**The biaxial strain in the (010) plane at which SnSiO4 (P2) attains a chosen minimum direct gap**

We next determine the biaxial strain in the (010) plane that gives SnSiO4 (P2) a minimum direct gap of 2.02 eV, within 0.01 eV, through a series of LDA calculations in SIESTA. Structural relaxation was carried out separately, with PBEsol, ahead of these calculations. Runs are available at 0, +0.8, +1.6 and +2.4 % and at no other settings.

A first run at 0 % returns 2.06 eV.
Because the first run was already at a limit of the range and came out too high, the remaining choices all fall on one side. +0.8 % was next in line and produced 2.02 eV.
This meets the target of 2.02 eV within the tolerance, which concludes the search.